Which of 13 nitrogen-doped crystals has a gap between filled and empty levels of 0.43 eV, within 0.03 eV? The gap between filled and empty levels is calculated with PBEsol in VASP 6.6.1, one candidate at a time. Each candidate's change in volume per atom is available from earlier work, summarised here:

```
candidate	crystal structure	defect	change in volume (%)
MgZnO2	C2/m	N-doped, cell of 32 atoms	0.339
LaB2ClO4	P-1	N-doped, cell of 32 atoms	0.428
HfZn2O4	spinel	N-doped, cell of 28 atoms	0.132
Ti3SiO8	P-4m2	N-doped, cell of 24 atoms	0.835
Si3GeO8	C2/m	N-doped, cell of 36 atoms	0.601
KLaTi2O6	P4/mmm	N-doped, cell of 40 atoms	0.562
Si3GeC4	P3m1	N-doped, cell of 32 atoms	-0.463
Al4Bi2O9	Pbam	N-doped, cell of 30 atoms	0.215
RbTlO	P4/nmm	N-doped, cell of 24 atoms	-1.767
InCuO2	R-3m	N-doped, cell of 28 atoms	0.232
ScAl2GaO6	Imm2	N-doped, cell of 40 atoms	0.892
HfTi3O8	C222	N-doped, cell of 36 atoms	0.285
ZnHgSeS	P3m1	N-doped, cell of 36 atoms	-3.752
```

The choice is guided by a trend seen earlier for nitrogen-doped crystals: those with a larger change in volume per atom tend to have a larger gap between filled and empty levels.

We start with N-doped ScAl2GaO6. Its gap between filled and empty levels comes out at 1.19 eV. Too high, so the next pick has a smaller change in volume per atom. That is N-doped RbTlO, at -1.767 %, and it comes out at 0.43 eV. This crystal meets the target, so the search is done.